Which of the crystals of two elements has the wanted electronic permittivity

The task is to find which of 10 crystals of two elements has an electronic permittivity of 4.403, give or take 0.300. Each candidate is calculated in turn with PBE+D3, using Quantum ESPRESSO. These calculations start from structures that had already been relaxed, using PBEsol rather than the method applied here.

Previous calculations have established the band gap of every candidate. These values are collected in the following table.

| candidate | structure | band gap (eV) |
|---|---|---|
| KCl | rock salt | 5.266 |
| Si3N4 | P6_3/m | 4.320 |
| BAs | wurtzite | 1.141 |
| SiC | zinc blende | 1.370 |
| BN | wurtzite | 5.256 |
| GaN | wurtzite | 1.964 |
| MgO | wurtzite | 3.518 |
| RbCl | rock salt | 5.057 |
| BP | wurtzite | 1.000 |
| AgCl | rock salt | 0.902 |

The choice of candidates is guided by what earlier results show for crystals of two elements: a larger band gap usually comes with a lower electronic permittivity.

1. First in line is AgCl, with a result of 5.265.
2. The last result lies above the target, which calls for a larger band gap. The candidate BAs, at 1.141 eV, yields 9.544.
3. With BAs, the value went the wrong way despite the rule of thumb. Clearly the band gap is not the only factor, and the search continues. To bring the value down toward the target, we take BN, with a larger band gap of 5.256 eV. Its result is 4.545.

The value now falls within the accepted range around the target, so this is the crystal the search was after.